Selection among crystals of space group Cm by minimum direct gap

A crystal with a minimum direct gap of 0.35 eV within 0.04 eV is sought among 10 crystals of space group Cm. The calculations, performed one candidate at a time, employ PBEsol+D3 in GPAW. All calculations were performed on structures previously relaxed at the r2SCAN+D3(BJ) level. The candidates and their known mean atomic mass are listed as follows.

```
candidate,mean atomic mass (u)
Al4Se3S,47
Bi3SbTeSe3S2,118
Sn2SeS3,69
Bi3SbTe6,151
Sn3Se5S,87
In4Te2SeS,103
GaIn5Te3Se3,105
In4Se3S,91
BiSbTe2Se,133
Ga4Se3S,68
```

As earlier results for crystals of space group Cm show, candidates whose mean atomic mass is higher usually have a minimum direct gap that is smaller. The search is steered by this trend.

The initial candidate, Al4Se3S, returns a minimum direct gap of 1.43 eV. With the result too high, Bi3SbTeSe3S2 is selected for its higher mean atomic mass (118 u). Its calculated value is 0.38 eV. This crystal is therefore the one sought, and the search ends after two runs.